At which pressure does the lattice parameter c of Fe6Si (R-3m) come to 16.7830 Å, within 0.0090 Å? This is determined here with PBEsol calculations carried out in VASP. Runs can be carried out only at 0, 2.5, 5 and 7.5 GPa, so the answer has to be found among these settings.

Starting at 0 GPa, the calculation returns 16.9600 Å. So far the value is too high. Since pressure usually shortens the lattice parameters, the next setting should lie on the side that corrects this, and 2.5 GPa was chosen. It gave 16.9019 Å. Drawing a straight line through the last two runs places the target near 7.6 GPa. The closest setting that can be used is 7.5 GPa, and there the result is 16.7885 Å. This is within the tolerance, and the search ends here after three runs.

All runs described in this section appear in the following table, listed in the sequence in which they were made.

| pressure (GPa) | c (Å) |
|---|---|
| 0 | 16.9600 |
| 2.5 | 16.9019 |
| 7.5 | 16.7885 |